The target is a mean nearest-neighbour distance of 2.502 Å for TaP (WC type). A deviation of up to 0.001 Å is acceptable. We change the biaxial strain in the (0001) plane and calculate with LDA in SIESTA 5.4.2. Keep in mind that only a few settings are available. They are -1.2, 0, +1.2 and +2.4 %.

The first run is at +1.2 %. It gives 2.509 Å.

The current value is too high. Here the physics helps, since stretching a crystal usually moves its atoms apart. The next setting is therefore 0 %. It gives 2.502 Å.

This value lies within the tolerance. The search ends after two runs.